For GaInSbAs (Pmm2), the in-plane stress depends on the biaxial strain in the (010) plane. The aim is to find the setting that gives 0.7 GPa within a tolerance of 0.2 GPa, and SCAN calculations in VASP are used for this. Only a limited set of settings is available for the calculations, namely -1.5, -0.75, +0.75 and +1.5 %.

The first run, at −0.75 %, gives −0.8 GPa. The next setting is fixed by the observation that more stretching needs more tensile stress. As the present value is too low, the run is made at +0.75 %. It gives 0.8 GPa. This value is accepted, as it lies within the tolerance of the target.